Candidates for a given volume per atom among crystals that contain ruthenium

The question addressed is which of 12 crystals that contain ruthenium has a volume per atom of 14.344 Å³, within 0.090 Å³. The volume per atom is calculated one candidate at a time with PBEsol in Quantum ESPRESSO.

Known values of the mean atomic mass are available for every candidate, as listed here.

| candidate | structure | mean atomic mass (u) |
|---|---|---|
| Mn3RuTe8 | R-3 | 107.2 |
| PtRu3 | P-6m2 | 124.6 |
| TaAlRhRu | P4mm | 103.0 |
| BaSrRu2O6 | Amm2 | 52.3 |
| Ru3Mo | Imm2 | 99.8 |
| TiNbRu6 | P4/mmm | 93.4 |
| RuMoN2 | R-3m | 56.3 |
| NiPtRu2 | P4mm | 114.0 |
| Pt5Rh2Ru7 | P3m1 | 134.9 |
| Al4CoNi2Ru | Pmmm | 48.2 |
| TiRu2Ge | P4/mmm | 80.7 |
| CuAgRu | I4mm | 90.8 |

Earlier results for crystals that contain ruthenium show that those with a higher mean atomic mass mostly have a larger volume per atom. This trend is used to guide the choice of candidates.

A first calculation was made for TiNbRu6, giving 14.015 Å³. Since the result was too low, Ru3Mo was chosen next for its higher mean atomic mass of 99.8 u. A value of 13.759 Å³ was obtained. The result for Ru3Mo moved away from the target, against the rule of thumb, so the mean atomic mass is evidently not all that counts. The search was continued. To bring the result up, a candidate with a higher mean atomic mass is needed. The next calculation is for Mn3RuTe8, with a mean atomic mass of 107.2 u, and gives 21.215 Å³. A linear estimate from the last two results places the target near a mean atomic mass of 100.4 u. The closest remaining candidate is TaAlRhRu, at 103.0 u, for which 14.355 Å³ was obtained. The target of 14.344 Å³ is met by this crystal, so the search is ended here.